We want to find the strain along [001] under uniaxial stress at which BaO2 (I4/mmm) has a density of 5.82 g/cm³, to within 0.01 g/cm³, using PBEsol calculations in the unnamed code. Calculations are available only at the following settings: -0.75, 0, +0.75 and +1.5 %.

We begin at +1.5 % and obtain 5.79 g/cm³. The value so far is too low. Since stretching a crystal usually lowers its density, the next setting to try is 0 %, which gives 5.85 g/cm³. A straight line through the last two runs reaches the target at about +0.75 %. The nearest available setting is +0.75 %, which gives 5.82 g/cm³. The result lies within the tolerance of the target value, so no further runs are needed.